Calculations with PBE in VASP are performed on one candidate at a time to find which of 11 crystals that contain antimony has a mean nearest-neighbour distance of 2.808 Å, within 0.030 Å.

For all candidates the mean atomic mass is available beforehand, as given below.

```json
[
  {"candidate": "AlGa2In3Sb6 (P1)", "mean atomic mass (u)": 103.5},
  {"candidate": "AlInSbAs (Pm)", "mean atomic mass (u)": 84.6},
  {"candidate": "CdSb (wurtzite)", "mean atomic mass (u)": 117.1},
  {"candidate": "Ga4SbAs2P (P-42m)", "mean atomic mass (u)": 72.7},
  {"candidate": "Al3SbAs2P2 (Fmm2)", "mean atomic mass (u)": 51.8},
  {"candidate": "GaSbAsP (R3m)", "mean atomic mass (u)": 74.3},
  {"candidate": "Ba3Mg2Ta3Sb10 (Amm2)", "mean atomic mass (u)": 123.4},
  {"candidate": "Si4BiSb3O14 (R-3m)", "mean atomic mass (u)": 41.4},
  {"candidate": "InSb (WC type)", "mean atomic mass (u)": 118.3},
  {"candidate": "TaSbS8 (P422)", "mean atomic mass (u)": 55.9},
  {"candidate": "In3SbP2 (P3m1)", "mean atomic mass (u)": 88.0}
]
```

The choice of candidates was guided by earlier results for crystals that contain antimony, according to which those with a higher mean atomic mass mostly show a larger mean nearest-neighbour distance.

Calculation of AlInSbAs as the first candidate yields 2.612 Å. To raise the result, a crystal with a higher mean atomic mass is selected: AlGa2In3Sb6 (103.5 u). Its calculation yields 2.733 Å. A straight-line estimate through the latest two results gives a mean atomic mass of about 115.2 u. Of the candidates not yet calculated, CdSb lies nearest, at 117.1 u, and yields 2.792 Å. The target of 2.808 Å is reached within the tolerance, and the search was completed after three runs with this crystal.